**Pressure and the band gap of GeO (P4/nmm)**

The aim is to find the pressure at which the band gap of GeO (P4/nmm) reaches 0.665 eV, within 0.006 eV. This is determined by calculations with LDA in GPAW 26.7.0. The setting can take only the values 0, 0.5, 1 and 1.5 GPa, and no others are available for calculation.

The first run, at 0 GPa, gives 0.705 eV. At the limit of the range the value obtained was higher than required. The search therefore moves inward to 0.5 GPa, for which the calculation gives 0.665 eV. As this is within the tolerance of the target value, no further runs were made. The search required two runs.